Screening crystals of four elements for a target minimum direct gap

The search covers 14 crystals of four elements for a minimum direct gap of 6.31 eV ± 0.20 eV. Each candidate is calculated separately with mBJ in VASP 6.6.1. The calculations used structures previously relaxed with PBEsol. The candidates, with their known mean atomic mass:

| candidate | structure | mean atomic mass (u) |
|---|---|---|
| ZrSi2GeO8 | Pm | 29.00 |
| Hf2SnPbO6 | P4/mmm | 77.89 |
| Al2SiSnO6 | R3 | 29.68 |
| ZrHf2Si3O12 | P1 | 40.25 |
| Zn2HgTe2Se | Imm2 | 110.92 |
| In2BAsP2 | Imm2 | 62.89 |
| YScSi2O7 | C2 | 27.46 |
| GaInCu2O4 | P-3m1 | 46.95 |
| Zr2SiGeO8 | Cmm2 | 34.26 |
| Na2WSnO6 | R-3 | 44.45 |
| Zn6TeSe3S2 | C2 | 68.41 |
| SrHfAl2O6 | R32 | 41.61 |
| BaSrZr2O6 | Amm2 | 50.34 |
| ScTaGe2O6 | P4/mmm | 46.72 |

The choice is guided by earlier results for crystals of four elements: where the mean atomic mass is higher, the minimum direct gap is mostly smaller.

Starting with ZrHf2Si3O12, the calculated minimum direct gap is 6.02 eV. The value is too low. Zr2SiGeO8, whose mean atomic mass is lower at 34.26 u, gives 4.11 eV. Zr2SiGeO8 shifted the value the wrong way. Mean atomic mass does not account for everything here. To raise the value, YScSi2O7 (mean atomic mass 27.46 u, so lower) is tried: 6.27 eV. This is close enough to 6.31 eV. The crystal sought has been found after three runs.